Choice of the biaxial strain in the (001) plane for a given density of Fe2NiB (I-4)

This section finds the biaxial strain in the (001) plane that gives Fe2NiB (I-4) a density of 8.12 g/cm³. The tolerance is 0.01 g/cm³. PBEsol calculations in VASP are used. Calculations can be done at 0, +0.5, +1 and +1.5 % only.

A first calculation at 0 % yields 8.23 g/cm³. So far the value is too high. We know that stretching a crystal usually lowers its density. The search therefore moves to +1 % and obtains 8.12 g/cm³. This meets the target. At +1 % the value is 8.12 g/cm³. The search took two runs.